Among 12 crystals of space group Amm2, the task is to find one with a maximum zone-centre phonon frequency without LO shift of 354.30 cm⁻¹, within 20.00 cm⁻¹. Candidates were run with PBE in VASP, one by one. Below are the candidates with their mean atomic mass, a property known in advance.

```
candidate,mean atomic mass (u)
PbZrO3,69.28
BaCaTi2O6,36.91
AlGa3Bi2P2,89.51
MgCd3Se4,84.68
RbTaO3,62.88
Ca2AgSi,54.03
MgCd3Te4,108.99
BaZr2SnO6,53.45
SrTiO3,36.70
Al4AsP3,34.47
ZrTiGe2,71.09
Al4Sb3As,68.52
```

Earlier data on crystals of space group Amm2 point the way here. Those with a higher mean atomic mass mostly show a lower maximum zone-centre phonon frequency without LO shift. First in line is MgCd3Te4. Its maximum zone-centre phonon frequency without LO shift is 239.74 cm⁻¹. That is too low, so a crystal with a lower mean atomic mass comes next: AlGa3Bi2P2, with a mean atomic mass of 89.51 u. It gives 364.77 cm⁻¹. That matches the target of 354.30 cm⁻¹, and the search ends with this crystal.